**Looking through crystals of three elements for the maximum zone-centre phonon frequency without LO shift we are after**

Here is the question. Which of these 15 crystals of three elements has a maximum zone-centre phonon frequency without LO shift of 773.94 cm⁻¹, within 30.00 cm⁻¹? We calculate the maximum zone-centre phonon frequency without LO shift one candidate at a time, with MACE-MPA-0 in MACE. For each candidate, the mean atomic mass is already known. Here it is:

```
candidate              mean atomic mass (u)
Ga5Sb4As (Imm2)                          91
MgSiO3 (R-3)                             20
LaIn2Sn (P4/mmm)                        122
CdZnS2 (P3m1)                            60
GaIn3P4 (Cm)                             67
Fe3Pd2Re3 (Amm2)                        117
Sr2PdO3 (Immm)                           55
Si3Sn2O10 (Imm2)                         32
Ga5As4P (I-4m2)                          68
Ge2SnC3 (P3m1)                           50
V4GeSn3 (Cm)                             79
AlGaAu (P4mm)                            98
Ca3GaN3 (P4/mmm)                         33
HfTa3C4 (C2/m)                           96
PtGeAs (half-Heusler)                   114
```

Here is a rule of thumb for crystals of three elements. When the mean atomic mass is higher, the maximum zone-centre phonon frequency without LO shift is mostly lower. Earlier results support this, and we use it to choose.

Take Sr2PdO3 first. It gives 522.26 cm⁻¹.

Too low. We move to Ca3GaN3, whose mean atomic mass is lower at 33 u. That gives 765.80 cm⁻¹.

That is close enough to the target. This crystal is the one, and it took two runs to find.